We're looking among 13 crystals of space group P2 for one with a band gap of 3.932 eV, give or take 0.200 eV. Each candidate is calculated with r2SCAN in GPAW, one after the other.

We can start from what earlier calculations tell us, namely the formation energy of each candidate:

| candidate | formation energy (eV/atom) |
|---|---|
| SiGePbO6 | −1.678 |
| TaNbAl2O8 | −3.131 |
| HfTiTa2Si8 | −0.458 |
| TaNbSi4 | −0.494 |
| TiTaWSi6 | −0.421 |
| Ti3WSi5Ge3 | −0.358 |
| ZrHfTi2Si4Ge4 | −0.448 |
| Cd6TeSe3S2 | −0.636 |
| ScTa2InO8 | −3.050 |
| TiSiGeO6 | −2.576 |
| HfTiSi2O8 | −3.016 |
| Pb6TeSe3S2 | −0.626 |
| ZrWSn2Se4S4 | −0.715 |

For crystals of space group P2, the formation energy and the band gap have mostly moved in opposite directions in earlier results: a higher formation energy, a smaller band gap. That tells us where to look next.

1. So we try Ti3WSi5Ge3 first, and the band gap is 0.000 eV.
2. Too low. We go to a lower formation energy and take HfTiSi2O8, whose formation energy is −3.016 eV/atom. That gives 3.022 eV.
3. The result is below the target, so we pick a crystal with a lower formation energy, namely TaNbAl2O8 at −3.131 eV/atom, and get 3.794 eV.

This is close enough to the target of 3.932 eV, so the search can stop with this crystal.